At which biaxial strain in the (001) plane does the minimum direct gap of AlB2N3 (I-4m2) come to 3.73 eV, to within 0.01 eV? This is answered here by PBE+D3(BJ) calculations using CP2K. Prior to these calculations, all structures were relaxed using PBEsol. Only the settings -1.6, -0.8, 0, +0.8 and +1.6 % can be used for runs.

At 0 %, a value of 3.59 eV is obtained.

This is too low. Since one run does not show which direction to take, a second run is made at +0.8 %, giving 3.53 eV.

A linear estimate from the last two results places the target near −1.87 %. The closest setting available is −1.6 %, which yields 3.73 eV.

With this result inside the tolerance, the search is complete after three runs.